Among 12 crystals of three elements, we seek a crystal whose effective hole mass equals 1.6 mₑ to within 0.1 mₑ. Candidates are calculated one after the other with PW91, using FLEUR MaX-R8.1. The geometries on which these values rest were obtained by relaxation with PBE.

The following table lists the candidates together with their minimum direct gap, taken from earlier calculations.

| candidate | minimum direct gap (eV) |
|---|---|
| YNbO4 (Cmmm) | 2.4 |
| CaPbS2 (P4/mmm) | 0.8 |
| LiAgCl2 (Pmn2_1) | 2.4 |
| GaBP2 (R3m) | 0.8 |
| Cd2TeS (P-4m2) | 0.4 |
| Sc3C2I (P-3m1) | 0.7 |
| Sc5Al2N7 (R-3m) | 1.3 |
| HfNiSi (half-Heusler) | 1.2 |
| Sr2TiO4 (I4/mmm) | 2.1 |
| Ag2SiF6 (Fm-3m) | 2.7 |
| CsPbBr3 (cubic perovskite) | 1.8 |
| Li4AsH (I4_1/a) | 1.4 |

For crystals of three elements, previous calculations indicate that the effective hole mass is mostly larger where the minimum direct gap is larger. The candidates are selected on this basis.

1. CsPbBr3 is calculated first and gives 0.2 mₑ.
2. Since the value is too low, the search moves to a larger minimum direct gap and takes Ag2SiF6 (2.7 eV), which yields 4.4 mₑ.
3. A linear estimate from the last two results puts the target near a minimum direct gap of 2.1 eV. The closest remaining candidate is Sr2TiO4, with 2.1 eV, which yields 1.5 mₑ.

The crystal sought has thereby been found, after three runs in total.